Searching crystals that contain titanium for a target mean nearest-neighbour distance

The aim is to find, among 15 crystals that contain titanium, a crystal whose mean nearest-neighbour distance is 1.694 Å within 0.040 Å. We use PET-OMat-S in UPET and calculate one candidate at a time.

Each candidate's mean atomic mass is available in advance, as listed below.

```
candidate    structure  mean atomic mass (u)
ZrHf2TiN4         P2/m                 69.01
TiNbCN           I-4m2                 41.70
TiSiO4              C2                 23.32
TiCuPtW           P4mm                122.58
Hf3TiO8           Cmmm                 59.28
Ti3WSi8           Amm2                 46.01
HfTi2C3           Immm                 51.71
Ti2TaNbSi8          Pm                 49.52
TiTaO4         P-42_1m                 48.80
La3Ti2N3O4       I-4m2                 51.54
TiNi6Ir2Si3         Pm                 72.39
ZrTi2MoO8         C222                 34.24
TiAl4W            Amm2                 56.61
Ti7C3N4           I4mm                 30.51
SrTi2B2O7          R32                 26.41
```

The choice is guided by a trend seen in earlier results for crystals that contain titanium: a higher mean atomic mass mostly means a larger mean nearest-neighbour distance.

Our first choice is Ti7C3N4, with a result of 2.125 Å.

This is too high, so we go to a crystal with a lower mean atomic mass: TiSiO4, whose mean atomic mass is 23.32 u. It gives 1.674 Å.

The search ends here, since this crystal is the one sought.